**Dependence of the uniaxial stress of GaBP2 (P3m1) on strain along [0001] under uniaxial stress**

The aim is to find the strain along [0001] under uniaxial stress at which the uniaxial stress of GaBP2 (P3m1) reaches −6.016 GPa, within 0.600 GPa. Calculations with PBE in Quantum ESPRESSO 7.5 are used to answer this. Runs can be carried out at -2, -1, +1 and +2 %, and at no other settings.

For the first run, at −1 %, the value obtained is −2.864 GPa. As the result is too high and more stretching needs more tensile stress, the search moves to −2 %. That run gives −5.810 GPa. Since the target of −6.016 GPa is met within the tolerance, the search stops here.